### AlCuO2 (P6_3/mmc): adjusting strain along [0001] under uniaxial stress to reach a chosen density

We look for the strain along [0001] under uniaxial stress that gives AlCuO2 (P6_3/mmc) a density of 5.215 g/cm³, to within 0.004 g/cm³, using PBEsol in Quantum ESPRESSO 7.5. We can run the calculations only at -4.5, -3, -1.5 and 0 %.

At −3 % the calculation returns 5.191 g/cm³.

We know that stretching a crystal usually lowers its density. With the value too low, the next setting is −4.5 %, and it returns 5.213 g/cm³.

That is within the tolerance. The search takes two runs in total.